Here we search among 13 crystals of three elements for a crystal with a net spin moment per atom of 1.247 μB, give or take 0.060 μB. Each candidate is calculated separately with optB88-vdW in SIESTA. It is important to know that the atomic positions and cell shapes came from an earlier relaxation with PBE. We can draw on earlier calculations here, since they give the density of states near the Fermi level of every candidate. The table that follows summarizes them.

```
candidate	structure	DOS within 0.2 eV of the Fermi level (states/eV per atom)
Cr2AsP	P-6m2	0.63
Lu2Al3Fe	R-3m	0.80
Al2CoRh	P4/mmm	0.38
BaCrSb2	I4/mmm	0.76
Co2CuAg	P-6m2	1.06
FeCo3Ni4	P2/m	1.12
HfVO4	I-4m2	0.58
MnFeCo2	Cmm2	1.38
La2Al3Fe	R-3m	0.87
ScCrB4	Pmmm	0.23
MnCo2Pt	P4mm	1.23
Fe2Ni5Ir	I4/mmm	0.87
Mn2Ni2N	Cmmm	0.74
```

We can let earlier results guide the search. Among crystals of three elements, those with a higher density of states near the Fermi level have mostly also shown a larger net spin moment per atom.

The first candidate is BaCrSb2, and the calculation gives a net spin moment per atom of 0.000 μB. That falls short of the target, so we move to a higher density of states near the Fermi level and calculate MnFeCo2 (1.38 states/eV per atom). The result is 1.866 μB. A linear estimate from the last two results gives a density of states near the Fermi level of about 1.17 states/eV per atom. The closest remaining candidate is FeCo3Ni4, at 1.12 states/eV per atom. The result is 1.237 μB. With this result we have found the crystal we were after, and no further calculations are needed. In total, the search for 1.247 μB took three runs.